Selection of a crystal with a given minimum direct gap from crystals of four elements

Sought is a crystal among 9 crystals of four elements whose minimum direct gap is 1.034 eV (within 0.100 eV). Candidates are calculated one after the other with LDA, using GPAW 26.7.0. The crystal structures had been relaxed with PBEsol before these calculations. The candidates are listed with their known mean atomic mass.

| candidate | structure | mean atomic mass (u) |
|---|---|---|
| LuScInN3 | Imm2 | 62.8 |
| ZnBeHgTe3 | P3m1 | 109.6 |
| ZrTiPb2O6 | P4/mmm | 64.9 |
| CaMgC2O6 | R-3 | 18.4 |
| Li2TaNbO6 | P4/m | 38.4 |
| LaYAl2O6 | Imm2 | 37.8 |
| MgZn2CdSe4 | Pm | 72.9 |
| AlInCdO4 | R3m | 45.5 |
| SiGeSn2O8 | P3 | 38.8 |

Earlier results for crystals of four elements show that those with a higher mean atomic mass mostly have a smaller minimum direct gap. This was used to guide the choice of candidates.

SiGeSn2O8 is calculated first, and its minimum direct gap comes out as 2.736 eV. The value lies above the target, and a candidate with a higher mean atomic mass is taken: ZrTiPb2O6 (64.9 u), which gives 1.597 eV. Following a straight line through the last two results, a mean atomic mass of about 77.8 u should fit. MgZn2CdSe4, with 72.9 u, is the nearest remaining and gives 0.940 eV. The target of 1.034 eV is met within the tolerance, so this crystal is the one that was looked for.